At which strain along [100] under uniaxial stress does the uniaxial stress of GeSnO4 (Pmn2_1) reach -6.375 GPa, within 0.600 GPa? Calculations with PET-OMAD-S in UPET 0.3.1 answer this. Runs could be performed at -2, -1, +1 and +2 % and at no other settings.

The search begins at +2 %, which gives 5.885 GPa.

The value so far was too high. Since more stretching needs more tensile stress, the next run moved to -1 %, which gave -3.284 GPa.

The last two runs, joined by a straight line, point to about -2.0 %. The closest available setting, -2 %, gives -6.775 GPa.

Since this is within the tolerance of the target value, the search was complete after three runs.

Listed below, in order of execution, are all the runs discussed so far.

```
strain (%)  uniaxial stress (GPa)
2                           5.885
-1                         -3.284
-2                         -6.775
```